# Crystals that contain palladium: selection by Fermi velocity

Among 10 crystals that contain palladium, a crystal with a Fermi velocity of 7.9 ×10⁵ m/s ± 0.3 ×10⁵ m/s is sought. Candidates are calculated one by one with PBE in VASP 6.6.1. For each candidate, the volume per atom from earlier calculations is as follows.

| candidate | volume per atom (Å³) |
|---|---|
| PdSe (zinc blende) | 23.17 |
| LiMgCdPd (F-43m) | 17.29 |
| NiCuPdSn (F-43m) | 14.78 |
| LiPd2Sb (Heusler) | 16.15 |
| Co2PdPt (Pmmm) | 13.40 |
| CrPdO2 (R-3m) | 11.56 |
| NiPd (C2/m) | 13.24 |
| Cu2PdSn (F-43m) | 15.32 |
| LiPd3 (Cu3Au type) | 14.59 |
| NiPd3 (Cu3Au type) | 14.34 |

Trend for crystals that contain palladium from earlier results: larger volume per atom, mostly higher Fermi velocity. The search follows this trend.

Co2PdPt is taken first. Result: 2.9 ×10⁵ m/s.

This is too low, so a crystal with a larger volume per atom is next: LiPd2Sb, with a volume per atom of 16.15 Å³. It gives 7.8 ×10⁵ m/s.

With a deviation from 7.9 ×10⁵ m/s inside the tolerance, this crystal is the one sought.